The question was which of 11 films that contain hafnium had a density of states near the Fermi level of 0.539 states/eV per atom, within 0.020 states/eV per atom. The density of states near the Fermi level was calculated with PBEsol in the unnamed plane-wave code, one candidate at a time. The table below lists the mean nearest-neighbour distance of the candidates, taken from earlier calculations.

| candidate | crystal structure | film | mean nearest-neighbour distance (Å) |
|---|---|---|---|
| Hf2V2SO7(010) | – | 13 Å, S at the surface | 1.9789 |
| Hf2Pd(100) | I4/mmm | 4.9 Å | 2.7940 |
| Hf2Ge2SbAs(100) | – | 8 Å, As at the surface | 2.7214 |
| Hf2V2CN3(010) | C2/m | 7.7 Å | 2.0049 |
| Hf4Nb2Si3(100) | – | 10 Å, Nb at the surface | 2.6500 |
| HfTiGa2As2(100) | C2 | 8.9 Å | 2.6319 |
| HfRh3(111) | Cu3Au type | 11.2 Å | 2.7006 |
| Hf10Au2Pd3(100) | – | 8 Å, Au at the surface | 2.8139 |
| Hf2CO(10-10) | R-3m | 3.7 Å | 2.0920 |
| Hf2AsP(11-20) | P6_3/mmc | 3.7 Å | 2.5308 |
| HfTaNbC3(11-20) | P3m1 | 6.4 Å | 2.1125 |

For films that contain hafnium, earlier work had found that the density of states near the Fermi level tended to be higher when the mean nearest-neighbour distance was larger. This served as a guide in choosing candidates.

The first candidate was HfRh3(111), whose density of states near the Fermi level came out at 1.040 states/eV per atom. Too high a value led to Hf2V2CN3(010), whose mean nearest-neighbour distance of 2.0049 Å was smaller. The calculation gave 0.651 states/eV per atom. As the value was above the target, Hf2V2SO7(010) was calculated next, having a smaller mean nearest-neighbour distance, 1.9789 Å. It gave 0.541 states/eV per atom. It was thus the crystal that had been looked for, with a result matching the target of 0.539 states/eV per atom.